Comparing crystals of space group P-1 against a target volume per atom

The question is which of 13 crystals of space group P-1 has a volume per atom of 19.30 Å³, within 0.40 Å³. To answer it, the volume per atom is calculated with PBEsol in VASP 6.6.1, one candidate after the other. The candidates and their known values of the mean atomic mass are given below.

| candidate | mean atomic mass (u) |
|---|---|
| ZrSiGeSnO8 | 36.6 |
| SrGe2O5 | 39.1 |
| LiBeBO3 | 12.5 |
| KBaNaSnO4 | 47.8 |
| BaGe2O5 | 45.3 |
| KLi4TaO5 | 29.8 |
| MgSn3O4 | 55.6 |
| LaB2BrO4 | 38.1 |
| ZrHf3O8 | 62.9 |
| Ta2NbWS8 | 74.6 |
| AgAu4 | 179.2 |
| Pt2Te3Se | 142.0 |
| Ba3Sn2B6O16 | 35.9 |

Within crystals of space group P-1, those with a higher mean atomic mass have mostly shown a larger volume per atom in earlier results, and this guides the search. For KBaNaSnO4, the first candidate, the calculated volume per atom is 16.59 Å³. The value falls short of the target, so the next choice is Ta2NbWS8, whose mean atomic mass is higher at 74.6 u. Its result is 19.27 Å³. This crystal meets the target within the tolerance, which ends the search after two runs.